Selecting among crystals that contain chromium by volume per atom

The aim here is to find which of 12 crystals that contain chromium has a volume per atom of 15.5 Å³ within 0.4 Å³, calculating the volume per atom with PBE in VASP for one candidate at a time. The candidates are listed below together with their mean atomic mass, known in advance.

```
candidate  structure  mean atomic mass (u)
V3CrO8          C2/m                 27.73
CrAg6SiO8         R3                 53.46
CrAlCdS4        Imma                 45.66
Cr2MoN3        P-62m                 40.33
Mn3Cr3Ge2      P-6m2                 58.26
Nb4CrN5        P-6m2                 49.37
TmCr6Sn6        Cmmm                 91.78
ZrCrRu2       P4/mmm                 86.34
CrCoO3           R32                 31.79
CrFeB           Fmmm                 39.55
TbCrB2          Imma                 58.14
Cr3Al2B       P4_132                 36.79
```

Since earlier results for crystals that contain chromium mostly pair a higher mean atomic mass with a larger volume per atom, candidates were chosen with this in mind.

The first calculation, for Nb4CrN5, gives a volume per atom of 10.6 Å³.

As the result falls short of the target, ZrCrRu2, with a higher mean atomic mass of 86.34 u, is calculated next and gives 15.5 Å³.

This is the crystal the search was looking for, so no further candidates were examined.